### TiNbMo2 (Imm2): density controlled by biaxial strain in the (001) plane

Question: at which biaxial strain in the (001) plane does the density of TiNbMo2 (Imm2) reach 8.311 g/cm³, within 0.008 g/cm³? Calculations with rev-vdW-DF2 in CP2K 2026.2 answer it. Only the settings 0, +0.8, +1.6 and +2.4 % are available for runs.

A first run at 0 % yields 8.465 g/cm³. The result so far is too high. As stretching a crystal usually lowers its density, the search moves to +1.6 %, which yields 8.352 g/cm³. Drawing a straight line through the last two results puts the target near +2.18 %. The run at +2.4 %, the nearest setting, gives 8.306 g/cm³. That is within the tolerance. The search stops here, after three runs.